For Pb (bcc), we look for the volume per atom at which the pressure equals −3.7 GPa within a tolerance of 0.6 GPa. The answer is found by running PBE+D3(BJ) calculations in VASP 6.6.1 at several settings. Calculations in this data set can be run only at 26.707, 27.617, 30.348, 31.034, 31.259 and 33.383 Å³, and no intermediate settings are available.

Starting at 30.348 Å³, the value obtained is 0.0 GPa. The value so far was too high, and since a smaller volume means a higher pressure, the search moved to 31.034 Å³, which gave −1.0 GPa.

According to a linear estimate based on the last two runs, the target is reached at about 32.89 Å³. The nearest available setting is 33.383 Å³, where the result is −3.4 GPa. As this lies within the tolerance of the target, the search ended at this point.